Target for La2Co3Cu3 (Pmmm): volume per atom of 14.425 Å³, tolerance 0.030 Å³. The setting varied is biaxial strain in the (001) plane. Calculations use LDA in VASP 6.6.1. The grid of settings is fixed at -2.4, -1.2, 0, +1.2 and +2.4 %, so every run has to use one of these.

The first calculation, at 0 %, returns 14.553 Å³. Current result: too high. Because stretching a crystal usually gives it more volume, −2.4 % is the setting to try next. The run gives 14.282 Å³. Straight-line estimate: −1.1 %. Next run at −1.2 %, the nearest available, returns 14.413 Å³. That meets the target of 14.425 Å³ within tolerance. Search closed after three runs.